This work finds, by PBE calculations with CP2K, the biaxial strain in the (001) plane for which the volume per atom of CsOs2O6 (Fd-3m) equals 14.33 Å³ to within 0.06 Å³. We considered exclusively the values -3, -1.5, 0, +1.5 and +3 %.

At +1.5 %, the initial calculation yields 15.16 Å³. Physical reasoning sets the next step: stretching a crystal usually gives it more volume. As the value is too high, the search continues at 0 % and obtains 14.88 Å³.

A straight line through the last two runs reaches the target near -2.9 %. The nearest available setting, -3 %, gives 14.31 Å³. Since this matches the target of 14.33 Å³ within the tolerance, no further runs are needed.

All runs described above are listed below in the order in which they were performed.

```
strain (%)  volume per atom (Å³)
1.5                        15.16
0                          14.88
-3                         14.31
```